**Search for the biaxial strain in the (11-20) plane at which YAgO2 (P6_3/mmc) reaches a given volume per atom**

The search looks for the biaxial strain in the (11-20) plane that brings the volume per atom of YAgO2 (P6_3/mmc) to 15.94 Å³ within 0.01 Å³, using PET-OMAD-S calculations in UPET 0.3.1. Only the settings -1.5, -1, -0.5 and 0 % are available for runs.

Starting at 0 %, the result is 16.14 Å³. So far the value is too high. Given that stretching a crystal usually gives it more volume, −0.5 % is run next and produces 16.03 Å³.

A straight line through the last two runs reaches the target at about −0.91 %. The nearest available setting, −1 %, gives 15.94 Å³. The result lies within the tolerance of the target, and the search stops after three runs.